**The pressure at which TiN (rock salt) reaches a target change in volume per atom**

We look for the pressure at which the change in volume per atom of TiN (rock salt) reaches -3.97 % within 0.10 %, and answer this with PBE calculations in Quantum ESPRESSO 7.5. The available settings are 3, 6, 9 and 12 GPa, and no others.

The search begins at 3 GPa, where the result is -1.05 %. A first result above the target at the outermost setting leaves only one direction open. The search therefore turns to 6 GPa and finds -2.05 %. The last two runs, joined by a straight line, point to about 11.8 GPa. At 12 GPa, the nearest available setting, the result is -3.90 %. This is close enough to the target of -3.97 %, which ends the search after three runs.

All runs discussed above appear below, listed in the order in which they ran.

```
pressure (GPa)  change in volume (%)
3                              -1.05
6                              -2.05
12                             -3.90
```